**Matching a target work function within films with (110) faces that contain aluminium**

Which of these 13 films with (110) faces that contain aluminium has a work function of 4.012 eV, within 0.030 eV? I calculate the work function one candidate at a time, with PBEsol in Quantum ESPRESSO 7.5. Known mean nearest-neighbour distances of the candidates, from earlier calculations:

```
candidate,crystal structure,film,mean nearest-neighbour distance (Å)
BeAlB(110),half-Heusler,5.2 Å,2.0920
AlNiCuRh(110),Pmm2,8.6 Å,2.5005
Al(110),fcc,9.9 Å,2.7792
Al3CuRu(110),I4mm,8.8 Å,2.5258
Al2RhRu(110),P4/mmm,4.2 Å,2.5449
Al4In2Cu3(110),–,"12 Å, In at the surface",2.4827
Al2Cu(110),antifluorite,4.0 Å,2.4569
TiAl(110),P4/mmm,8.0 Å,2.7524
Ti2TaAl3(110),Pmmm,6.9 Å,2.7317
Al2CoRu(110),P4/mmm,8.2 Å,2.4648
Al5Ni2IrRu2(110),P4mm,6.3 Å,2.4906
TiAlCo2(110),–,"8 Å, Ti at the surface",2.4272
La5Al3In2Ge5(110),–,"8 Å, In at the surface",2.7006
```

Earlier results for films with (110) faces that contain aluminium show that those with a larger mean nearest-neighbour distance mostly have a smaller work function. I use this to choose candidates.

Starting with TiAlCo2(110): 4.740 eV. Too high. Moving to a larger mean nearest-neighbour distance, the next choice is TiAl(110) (2.7524 Å), which yields 4.126 eV. The result is above the target, so the next pick has a larger mean nearest-neighbour distance. That is Al(110), with 2.7792 Å, and it gives 4.014 eV. That is the crystal sought. I needed three runs to find it.